This section determines the biaxial strain in the (0001) plane at which the in-plane stress of LiGaGe (P6_3mc) reaches -3.55 GPa, within 0.30 GPa. The answer is obtained from PBEsol calculations in GPAW. The available runs are restricted to the settings -2, -1, +1 and +2 %.

The search starts at -1 %, where the result is -1.68 GPa. As the current value is too high and more stretching needs more tensile stress, the search moves to -2 %. The result there is -3.49 GPa. This meets the target within the tolerance, and the search is concluded.